At which pressure does the lattice parameter a of CuAu (P4/mmm) come to 2.778 Å, to within 0.004 Å? Calculations with r2SCAN in VASP are used to answer this. Calculations are available only at the following settings: 0, 5, 10 and 20 GPa.

At 5 GPa, the initial calculation yields 2.829 Å. So far the result is too high. It is known that pressure usually shortens the lattice parameters. The search therefore moves to 20 GPa, which yields 2.778 Å. With this result inside the tolerance, the search is complete after two runs.